Which of the 12 crystals that contain aluminium has a longitudinal speed of sound of 6.260 km/s, within 0.100 km/s, is found by calculating candidates in turn with PBEsol in VASP.

Earlier calculations give the volume per atom for each candidate, as listed below.

```
candidate   structure  volume per atom (Å³)
ThAl8Pd4       I4/mmm                 16.23
AlInCdSe4         I-4                 26.49
Al4As3P          Amm2                 22.28
Al2InN3         I-4m2                 11.97
Al5Sb2As2P         Cm                 24.74
Al3AsPN          Imm2                 17.05
Al4NiIr2Ru       Pmmm                 12.94
YAl2GaN4           Cm                 12.43
Al2InSbAs2      I-4m2                 26.69
Al3Pt           Pm-3n                 15.06
AlGaS3            R32                 17.52
Al3BSb2As2       Amm2                 23.24
```

Among crystals that contain aluminium, a larger volume per atom has mostly gone with a lower longitudinal speed of sound in earlier results. The search uses this as a guide.

The search begins with Al5Sb2As2P, which gives 5.488 km/s. Since the value is below the target, we move to a smaller volume per atom and take Al4As3P, whose volume per atom is 22.28 Å³. The result is 6.204 km/s. This crystal meets the target 6.260 km/s within the tolerance, so it is the one sought. The search ends after two runs.